At which share of Ge replaced by Si does GeSnO4 (Cmmm) attain a lattice parameter a of 6.2147 Å within 0.0100 Å? I address this question with rigid-ion Morse in LAMMPS. Only the settings 0, 25, 50, 75 and 100 % could be computed, so the answer has to be chosen from among them.

The initial run at 25 % gives a value of 6.3436 Å. Since the result is too high and one run does not indicate the direction, I add a run at 75 %, which gives 6.2141 Å. This matches the target of 6.2147 Å within the tolerance, so I stopped the search after two runs.